Here, 12 sheets that contain sulfur are candidates, and the task is to find one whose electron affinity is 3.5 eV, within 0.1 eV. Electron affinity is calculated for each in turn with HSE06 in VASP 6.6.1. PBE+D3(BJ) was used beforehand to relax the crystal structures.

For the candidates, earlier calculations provide the band gap listed here.

| candidate | form | band gap (eV) |
|---|---|---|
| HfSnS4 | 2 layers | 1.081 |
| PtSnS4 | 3 layers | 1.777 |
| Ga2SeS | 2 layers | 2.630 |
| HfTiS4 | single layer | 1.123 |
| TiS3 | 2 layers | 1.117 |
| Al2SeS | single layer | 2.873 |
| Cu2WS4 | 3 layers | 2.368 |
| ZrSnS4 | 3 layers | 0.959 |
| WS3 | single layer | 1.676 |
| As2S3 | single layer | 2.913 |
| Sb4Se3S3 | 2 layers | 0.669 |
| MoS2 | 3 layers | 1.593 |

In earlier results for sheets that contain sulfur, crystals with a larger band gap mostly show a smaller electron affinity, and the candidates are chosen accordingly.

1. Starting with MoS2, the electron affinity comes out as 4.1 eV.
2. PtSnS4 follows, as its band gap of 1.777 eV is larger and the last result was too high. The result is 4.9 eV.
3. The result for PtSnS4 moved away from the target, against the rule of thumb, so band gap is not all that counts. The search goes on. Since the result is too high, As2S3 is chosen for its larger band gap (2.913 eV). It gives 3.5 eV.

That value lies within the tolerance, and the search among crystals ends here after three runs.